Screening crystals that contain mercury for a specified effective electron mass

Among 12 crystals that contain mercury, we seek an effective electron mass of 0.218 mₑ, allowing a deviation of 0.007 mₑ. Calculations with r2SCAN in GPAW proceed one candidate at a time. The starting point is the minimum direct gap of each candidate, which earlier calculations supply as follows.

```
candidate       structure  minimum direct gap (eV)
Zn7HgTe8               Pm                    1.316
Zn7HgTe7Se             Pm                    1.010
Cd7HgSe8             P3m1                    0.672
Zn3HgSe4            P-4m2                    1.000
ZnBe5Cd3Hg3S12       P31m                    1.238
HgP4             P4_12_12                    0.807
ZnHg2S3              P3m1                    0.440
ZnCdHgTe3            Imm2                    0.697
CaCdHg6S8           P-42m                    0.608
HgP2               P2_1/c                    0.417
Na2HgO2            I4/mmm                    2.157
Mg7HgTe8               Pm                    1.824
```

Among crystals that contain mercury, a larger minimum direct gap mostly goes with a larger effective electron mass, as earlier results show. The search uses this relation to choose its candidates. We begin with ZnCdHgTe3, which gives 0.061 mₑ. This result is too low, so we turn to a crystal with a larger minimum direct gap: ZnBe5Cd3Hg3S12, whose minimum direct gap is 1.238 eV. It gives 0.213 mₑ. This crystal matches the target 0.218 mₑ and ends the search after two runs.